Task: find the biaxial strain in the (100) plane at which the density of HfTi2N3 (I4/mmm) reaches 8.504 g/cm³, within 0.020 g/cm³. Each trial is a PBEsol calculation in VASP. For this exercise, the available settings are limited to -1.2, 0, +1.2 and +2.4 %.

The first run, at 0 %, gives 8.648 g/cm³.

So far the result is too high, and it is known that stretching a crystal usually lowers its density. The search therefore continues with +1.2 % and obtains 8.508 g/cm³. The target of 8.504 g/cm³ is now met within the tolerance, and the search is complete.